Of 11 crystals that contain aluminium, one is sought whose effective hole mass comes to 0.11 mₑ, within 0.01 mₑ. Each candidate is calculated in turn with PBE+D4 in CP2K 2026.2. Before these calculations, the structures had been relaxed with PBEsol. From earlier calculations, the candidates have the following values of band gap:

| candidate | band gap (eV) |
|---|---|
| Al3GaIn8P12 (P1) | 1.1 |
| AlGa3In8P12 (P1) | 0.9 |
| AlGa5P4N2 (Cm) | 0.3 |
| AlGa4As5 (I-4) | 0.7 |
| Al4BSbAs4 (Imm2) | 1.0 |
| Al2Ga3As5 (R3m) | 0.9 |
| Al3InAs3P (Pm) | 1.1 |
| AlGa3As3P (R3m) | 1.0 |
| Al2Cu2SeS3 (C2) | 1.5 |
| AlGaIn4P6 (P1) | 1.0 |
| Al2Ga3P5 (R3m) | 1.5 |

Among crystals that contain aluminium, a larger band gap has mostly gone with a larger effective hole mass in earlier results, and the search uses this as a guide. The first candidate is Al4BSbAs4, with an effective hole mass of 0.22 mₑ. To lower the result, a crystal with a smaller band gap is taken: AlGa4As5 (0.7 eV). Its result is 0.10 mₑ. This crystal meets the target of 0.11 mₑ within the tolerance and is the one that was looked for.